This section shows how the strain along [111] under uniaxial stress needed for a volume per atom of 28.908 Å³ in LuBi (rock salt) can be found by calculation. We accept a deviation of 0.010 Å³ and use PBEsol in VASP. The calculations can be carried out only at the following settings: -0.8, 0, +0.8 and +1.6 %.

We begin at 0 % and obtain 28.825 Å³.

Our result is too low, and we use what is known to decide the next step. As stretching a crystal usually gives it more volume, the appropriate setting is +1.6 %. With it we obtain 28.985 Å³.

A straight line through the last two results reaches the target at about +0.83 %. The nearest available setting is +0.8 %, which gives 28.905 Å³.

Since this value is close enough to the target of 28.908 Å³, the search is complete. It took three runs.